Goal: the biaxial strain in the (001) plane where Al4As3P (Cm)'s mean nearest-neighbour distance comes to 2.384 Å, within 0.001 Å. Calculations are done with GFN1-xTB in tblite. The choice of setting is limited to -2.25, -1.5, -0.75 and 0 %.

At -2.25 %, the first run gives 2.372 Å. The current value is too low. Physics tells us that stretching a crystal usually moves its atoms apart. This points to -1.5 %, which gives 2.378 Å. A straight line through the last two runs reaches the target at about -0.75 %. The nearest available setting is -0.75 %. It gives 2.384 Å. The result is close enough to 2.384 Å. The search ends after three runs.